**Setting the work function of Al3Cu2 (P-3m1) by variation of thickness of a film with (10-10) faces**

Using PBE in VASP, runs on Al3Cu2 (P-3m1) are made at several values of thickness of a film with (10-10) faces until the work function comes to 4.54 eV, within 0.01 eV. Calculations could be carried out only at the following settings: 3.6, 7.2, 10.8 and 14.4 Å.

Starting at 3.6 Å, the calculation yielded 4.30 eV. Because the first run was made at the extreme setting and its result was too low, the search can proceed in one direction only. The run at 7.2 Å followed and gave 4.41 eV.

The direction was correct but the step too small. Continuing to 14.4 Å gave 4.60 eV. The target is enclosed by the runs at 7.2 Å and 14.4 Å. A run at 10.8 Å, which lies between them, gave 4.54 eV. The result agrees with the target of 4.54 eV within the tolerance, so no further runs are needed. The search took four runs.